Searching crystals of space group Pm-3m for a given density

I have 9 crystals of space group Pm-3m to choose from and want one with a density of 6.216 g/cm³, within 0.200 g/cm³. The density is calculated with PBE+SOC in VASP, candidate by candidate.

For every candidate I already know the mean atomic mass, as the following table shows.

| candidate | mean atomic mass (u) |
|---|---|
| As | 75 |
| Cd | 112 |
| Ge | 73 |
| In | 115 |
| Sn | 119 |
| Pb | 207 |
| Sb | 122 |
| Ga | 70 |
| Au | 197 |

Earlier results on crystals of space group Pm-3m link a higher mean atomic mass to a higher density in most cases, and I rely on that when picking candidates.

I start with Sb, whose density comes out as 6.726 g/cm³. That is too high, so I turn to a crystal with a lower mean atomic mass: In, whose mean atomic mass is 115 u. It gives 6.437 g/cm³. To bring the value down, I go to a crystal with a lower mean atomic mass: Cd (112 u). It gives 6.952 g/cm³. With Cd the value moved the wrong way, which shows that the mean atomic mass is not the only thing that matters. The search goes on. To bring the value down, I go to a crystal with a lower mean atomic mass: As (75 u). It gives 6.108 g/cm³. With this crystal I have found the one with 6.216 g/cm³, after four runs in all.